### Control of volume per atom in In4CdAs4S (R3m) by biaxial strain in the (10-10) plane

For In4CdAs4S (R3m), the biaxial strain in the (10-10) plane is sought at which the volume per atom equals 29.333 Å³ to within 0.020 Å³. Each run uses SevenNet-0 in SevenNet. The available settings are limited to 0, +0.5, +1 and +1.5 %.

The first run, at 0 %, gives 29.019 Å³.

The value so far is too low. Since stretching a crystal usually gives it more volume, the next setting is +1 %, which gives 29.331 Å³.

With this result inside the tolerance, the search is complete after two runs.